Problem: which of the 9 crystals that contain niobium has a formation energy of 0.3889 eV/atom, to within 0.0800 eV/atom? The formation energy is calculated with SevenNet-0 in SevenNet, one candidate at a time. The mean atomic mass, already known for each candidate, is listed below.

| candidate | structure | mean atomic mass (u) |
|---|---|---|
| Nb2O5 | Cmmm | 37.97 |
| NbMoSi4 | P4/mmm | 50.20 |
| Sr2TiNbO6 | Fm-3m | 41.20 |
| Hf3Nb3CrN7 | Cm | 68.87 |
| NbAl2Ru | I-4m2 | 61.98 |
| NbFe6Pb6 | P6/mmm | 128.55 |
| NaNbO3 | cubic perovskite | 32.78 |
| TiNbRhMo | F-43m | 84.91 |
| CaNb2PbO6 | P4/mmm | 52.91 |

In earlier results for crystals that contain niobium, the mean atomic mass and formation energy mostly rise together, a higher mean atomic mass going with a higher formation energy. This shapes the choice.

First, Hf3Nb3CrN7: -1.2633 eV/atom. Too low. We therefore take NbFe6Pb6, whose mean atomic mass is higher (128.55 u), and obtain 0.4150 eV/atom. The result agrees with the target of 0.3889 eV/atom within the tolerance, so this is the crystal sought.